At what biaxial strain in the (001) plane does ZrHfN2 (P4/mmm) get a Fermi velocity of 10.50 ×10⁵ m/s, within 0.01 ×10⁵ m/s? Calculations with r2SCAN in GPAW answer that. Structures came from an earlier relaxation with PBEsol. As for the grid, it covers -3, -2, -1 and 0 % and nothing in between, since no other settings could be run.

Starting at 0 %, the result is 10.42 ×10⁵ m/s. With the first run at the end of the range already too low, the search could only move one way. Running -2 % gave 10.56 ×10⁵ m/s.

A straight line through the last two runs reaches the target at about -1.1 %. The nearest available setting is -1 %, which gives 10.51 ×10⁵ m/s. With that, the target is met within tolerance and no further runs are needed.